The aim is to find the biaxial strain in the (0001) plane at which Mo2Se3S (P-3m1) has an in-plane stress of 3.4 GPa, within 0.4 GPa. Each run is an LDA calculation in CP2K. Calculations are limited to -1.5, -0.75, +0.75 and +1.5 %.

The first run, at +0.75 %, gives 1.8 GPa. The current value is too low. Since more stretching needs more tensile stress, the next run uses +1.5 %, which gives 3.5 GPa. This is within the tolerance, and the search ends after two runs.